Picking out one of the lanthanum-doped crystals that contain oxygen by its change in volume per atom

Our goal is a change in volume per atom of 3.253 %, within 0.200 %, among 11 lanthanum-doped crystals that contain oxygen. We compute the change in volume per atom of one candidate after another with r2SCAN in the unnamed plane-wave code. Earlier calculations give the distance to the site's neighbours of each candidate:

| candidate | crystal structure | defect | mean distance to neighbours (Å) |
|---|---|---|---|
| ThSiO4 | I4_1/amd | La-doped, cell of 48 atoms | 2.482 |
| Mg2Zn3CdO6 | Cm | La-doped, cell of 36 atoms | 2.269 |
| MgZn2O3 | Pmm2 | La-doped, cell of 48 atoms | 2.267 |
| Sr2NiTeO6 | I4/m | La-doped, cell of 50 atoms | 2.623 |
| BaBiO3 | C2/m | La-doped, cell of 30 atoms | 2.460 |
| BaZnSO | Cmcm | La-doped, cell of 32 atoms | 2.550 |
| ThGeO4 | I4_1/amd | La-doped, cell of 36 atoms | 2.481 |
| Ba2CaMoO6 | I4/m | La-doped, cell of 30 atoms | 2.910 |
| Ba2AlOsO6 | Fm-3m | La-doped, cell of 30 atoms | 2.721 |
| YCuO2 | R-3m | La-doped, cell of 28 atoms | 2.420 |
| BaSrHfTiO6 | F-43m | La-doped, cell of 40 atoms | 2.776 |

Earlier results for lanthanum-doped crystals that contain oxygen show that those with a larger distance to the site's neighbours mostly have a smaller change in volume per atom. We use this to guide the choice. The first candidate is La-doped Ba2AlOsO6. It gives -1.083 %. We need a higher value, so we choose La-doped MgZn2O3, with a smaller distance to the site's neighbours of 2.267 Å. Its result is 3.234 %. With this crystal the search is complete after two runs, since it is the one we are looking for.